This entry records the search for a crystal, among 12 crystals that contain lead, with a maximum zone-centre phonon frequency without LO shift of 362 cm⁻¹, within 30 cm⁻¹. The maximum zone-centre phonon frequency without LO shift is calculated with PET-OMat-S in UPET, one candidate at a time. Earlier calculations provide the volume per atom for every candidate, as given in the following table.

| candidate | structure | volume per atom (Å³) |
|---|---|---|
| Ti2MnPbO6 | R3 | 12.103 |
| CaWPb2O6 | Fm-3m | 14.842 |
| Si3Sn2Pb3 | Cm | 31.825 |
| Si3Ge5Pb3C | P3m1 | 24.948 |
| GdHgPb | P6_3/mmc | 27.450 |
| Ge4PbTe3Se2 | I4mm | 28.556 |
| LiAlAuPb | F-43m | 21.172 |
| Ge2SnPb2C | I-4m2 | 27.347 |
| Li6ScPb | R-3m | 19.753 |
| Ge3PbTe2SeS | Pm | 27.542 |
| Pb6TeSe5 | P-6m2 | 38.056 |
| ZnPbTe2 | P3m1 | 37.573 |

Among crystals that contain lead, earlier results indicate that a larger volume per atom mostly goes with a lower maximum zone-centre phonon frequency without LO shift. The choice of candidates follows this trend.

For the first candidate, CaWPb2O6, the calculation yields 826 cm⁻¹.

Too high, so Si3Sn2Pb3 is tried next, with a larger volume per atom of 31.825 Å³. Its result is 378 cm⁻¹.

The result is within the tolerance, and the search ends with this crystal.